A search over crystals of space group P-4m2 for a target mean nearest-neighbour distance

Among 15 crystals of space group P-4m2, which one has a mean nearest-neighbour distance close to 2.2039 Å? We accept anything within 0.0200 Å. Each run is a PBEsol calculation in VASP 6.6.1.

For each candidate, the mean atomic mass is already known. Here it is:

```
candidate	mean atomic mass (u)
ZrHfN2F2	55.95
Mg3CdTe4	86.97
Co3Ni3Ru2	69.38
Zr3GeO8	39.52
Cd4TeS3	84.18
ScZnGaC2	40.82
Ni3Cu7Ag2	69.72
HfNbS4	66.61
AlRuN2	39.02
Ni2NCl	41.71
HfSiGe2	87.96
Ti2CoIrSb2	98.40
RbCrCuN2	45.80
ZnBeSe2	58.08
Fe2Co3Pt3	109.22
```

Here is a rule of thumb for crystals of space group P-4m2. When the mean atomic mass is higher, the mean nearest-neighbour distance is mostly larger, too. Earlier results support this, and we use it to choose.

The search begins with Ni2NCl. Its mean nearest-neighbour distance is 1.9595 Å. That is too low. So we want a crystal whose mean atomic mass is higher. We take HfNbS4, with a mean atomic mass of 66.61 u. It gives 2.4882 Å. Draw a straight line through the last two results. It puts the target at a mean atomic mass of about 53.22 u. Of the crystals left, ZrHfN2F2 comes nearest, at 55.95 u. It gives 2.2126 Å. This meets 2.2039 Å within the tolerance. So the search has found its crystal.